# Selecting among crystals that contain nickel by mean nearest-neighbour distance

The goal is a mean nearest-neighbour distance of 2.01 Å, within 0.03 Å, and the candidates are 12 crystals that contain nickel. Calculations with PBEsol in Quantum ESPRESSO 7.5 are done for one candidate at a time. For each candidate, the mean atomic mass is already known and is given in the following table.

```
candidate	structure	mean atomic mass (u)
TiCoNiRu	F-43m	66.64
Ni6SiGe2	P-6	58.39
Mn3NiO	P4/mmm	47.90
NiCu	P4/nmm	61.12
YNiSb	half-Heusler	89.79
NiPdSiGe	Pmn2_1	66.46
MnFeNiO4	Imma	33.35
NiW2B2	Immm	89.60
La2TiNiO6	Fm-3m	48.04
Ni2NF	P-4m2	37.60
Ti2ZnNi	P4/mmm	54.95
Hf3Ti3Al2Ni	Amm2	87.97
```

The selection is guided by a trend seen in earlier results for crystals that contain nickel: a higher mean atomic mass mostly comes with a larger mean nearest-neighbour distance.

The first candidate is NiPdSiGe, and its mean nearest-neighbour distance comes out at 2.36 Å. Since the value is too high, the next choice is La2TiNiO6, with a lower mean atomic mass of 48.04 u. The result is 2.08 Å. From the last two results, a straight line reaches the target at a mean atomic mass of roughly 43.43 u. The remaining candidate closest to this is Mn3NiO, at 47.90 u, and it gives 2.03 Å. With this result, the search for a crystal near 2.01 Å is complete.